## Locating the pressure at which ZrHfGe2O8 (Pmm2) reaches a target volume per atom

We want to find the pressure at which ZrHfGe2O8 (Pmm2) has a volume per atom of 10.32 Å³, give or take 0.04 Å³. The runs use PBE+D3(BJ) in VASP 6.6.1. Only the settings 0, 2, 4 and 8 GPa can be computed, and the search is restricted to these values.

We start at 0 GPa and obtain 10.68 Å³. The result so far is too high, and pressure lowers the volume per atom. On that basis the search continues with 4 GPa, which returns 10.40 Å³. We need to go further in the same direction, and 8 GPa gives 10.18 Å³. No setting reaches the target of 10.32 Å³ within the tolerance. The neighbouring settings 4 GPa and 8 GPa give results on either side of it, but neither is close enough. The closest is 4 GPa, with 10.40 Å³. A straight line between the two results reaches the target at about 5.5 GPa.